# Screening crystals of space group P-3m1 for a target maximum zone-centre phonon frequency without LO shift

Calculations with r2SCAN in VASP, one candidate at a time, are used to find which of 11 crystals of space group P-3m1 has a maximum zone-centre phonon frequency without LO shift of 303.0 cm⁻¹, allowing 20.0 cm⁻¹.

For every candidate, the volume per atom is known from previous calculations, as the following table shows.

| candidate | volume per atom (Å³) |
|---|---|
| Mg3Sb2 | 26.2 |
| Ti2CN | 9.9 |
| Sr2CaO3 | 16.1 |
| Sr2CaSe3 | 29.3 |
| Ca2MgSe3 | 24.2 |
| Rh3Si2 | 13.8 |
| Sr2CaS3 | 26.1 |
| Sr2CaTe3 | 36.0 |
| Mg2CdBi2 | 28.7 |
| GaInCu2O4 | 12.3 |
| Sc2GaInO6 | 12.3 |

For crystals of space group P-3m1, previous calculations show that those with a larger volume per atom usually have a lower maximum zone-centre phonon frequency without LO shift, and the search makes use of this trend.

The calculation begins with Sr2CaSe3 and returns 232.0 cm⁻¹. The value lies below the target. A smaller volume per atom is needed, and Mg3Sb2, with 26.2 Å³, gives 250.0 cm⁻¹. Joining the last two results with a straight line points to a volume per atom of about 17.1 Å³. Among those still untried, Sr2CaO3 (16.1 Å³) is nearest, and its result is 477.9 cm⁻¹. A straight line through the last two results puts the target at a volume per atom of about 23.9 Å³. Of the crystals left, Ca2MgSe3 comes closest with 24.2 Å³, and it gives 290.1 cm⁻¹. This is within the tolerance of the target value, so this crystal is the answer.